Search over pressure for a target volume per atom in Li2Te (antifluorite)

We run VASP 6.6.1 with PBE at several values of the pressure until the volume per atom of Li2Te (antifluorite) lies within 0.10 Å³ of 21.91 Å³. We restrict the calculations to the settings 0, 1.5, 3 and 4.5 GPa, since the setup admits no others.

We begin with a run at 0 GPa. It gives 23.03 Å³.
The current value is too high. Since pressure lowers the volume per atom, the search moves to 1.5 GPa, which gives 21.87 Å³.
This is close enough to the target of 21.91 Å³, and the protocol ends after two runs.
The runs bracket 21.91 Å³, and interpolation places it at approximately 1.45 GPa.